This section searches for the thickness of a film with (110) faces at which BP (zinc blende) has a mean nearest-neighbour distance of 1.917 Å, within 0.002 Å. The runs use SevenNet-l3i5 in SevenNet. No values are stored for settings other than 4.8, 6.4, 8 and 9.6 Å.

A first calculation at 8 Å yields 1.926 Å. The value is above the target. With only one run, the direction is not yet known, so 6.4 Å is tried next and gives 1.916 Å. Since this lies within the tolerance of the target, no further runs are needed.